Goal: find the biaxial strain in the (0001) plane at which LaYAl2O6 (R32) has a density of 5.703 g/cm³, give or take 0.020 g/cm³. Method: MACE-MPA-0 in MACE. The settings we could run are -2, -1, 0, +1 and +2 %. Nothing in between was computed.

Starting at 0 % gives 5.799 g/cm³.

The value so far is too high. Since stretching a crystal usually lowers its density, the next run goes to +1 %, which gives 5.712 g/cm³. That meets the target of 5.703 g/cm³ within the tolerance. The search is finished.